**Candidates for a target mean nearest-neighbour distance among crystals that contain cobalt**

Question: which of 10 crystals that contain cobalt has a mean nearest-neighbour distance of 2.65 Å, within 0.01 Å? The mean nearest-neighbour distance is calculated with PET-OMat-S in UPET 0.3.1, one candidate at a time. Each candidate is listed with its mean atomic mass, which is already known.

```
candidate      structure  mean atomic mass (u)
Al3GaCo4           Im-3m                  48.3
Ba2MnCoO6          P-3m1                  48.5
LuInCo2             Pmma                 101.9
Co2NiAg             Pmm2                  71.1
FeCo3Si4              R3                  43.1
Ta4Co2WMo         P4/mmm                 140.2
CoNiPt2           P4/mmm                 126.9
Fe2CoNi2             R3m                  57.6
NbCo2Ag            Pm-3m                  79.7
Zr4In2FeCo2Ni       Amm2                  82.7
```

Earlier results for crystals that contain cobalt show that those with a higher mean atomic mass mostly have a larger mean nearest-neighbour distance. This guides the choice of candidates.

Starting with Ta4Co2WMo gives 2.73 Å.

The result is too high. LuInCo2, with a lower mean atomic mass of 101.9 u, follows and gives 2.55 Å.

A straight line through the last two results puts the target at a mean atomic mass of about 123.2 u. Of the remaining candidates, CoNiPt2 comes nearest (126.9 u). It gives 2.65 Å.

This meets the target within the tolerance, and the search among the crystals ends here.